Which of 12 crystals of four elements has an effective electron mass of 0.18 mₑ, within 0.03 mₑ? We calculate the effective electron mass one candidate at a time with LDA in GPAW. Before the calculations, the structures were relaxed using PBE. From earlier calculations, the candidates have the following values of band gap.

```
candidate   structure  band gap (eV)
Al2GaSbAs2      I-4m2          0.581
Li2WGeO6          R-3          2.549
Cs2CdCl3F        I4mm          2.971
PbSbAsO6         P312          1.859
ZrCuAgS3         Cmcm          0.454
BeCd2Se2S       I-4m2          0.946
Na2TaNbO6          R3          2.642
Na2TaNbO6        P4/m          1.829
TiSiN2O            Cm          1.965
Mg6TeSe4S        P3m1          1.294
AlGa2As2P        P3m1          0.634
Mg2AlIn3S8       R-3m          1.434
```

We are guided by a trend from earlier results for crystals of four elements: a larger band gap mostly comes with a larger effective electron mass.

The first result, for Al2GaSbAs2, is 0.05 mₑ. Since the value falls short, we try BeCd2Se2S, whose band gap is larger at 0.946 eV. It gives 0.11 mₑ. A straight line through the last two results puts the target at a band gap of about 1.372 eV. The closest remaining candidate is Mg2AlIn3S8 (1.434 eV), which gives 0.38 mₑ. The last two results point, on a straight line, to a band gap of about 1.073 eV. The nearest remaining crystal is Mg6TeSe4S, with 1.294 eV, giving 0.19 mₑ. This is the crystal we were after, which completes the search.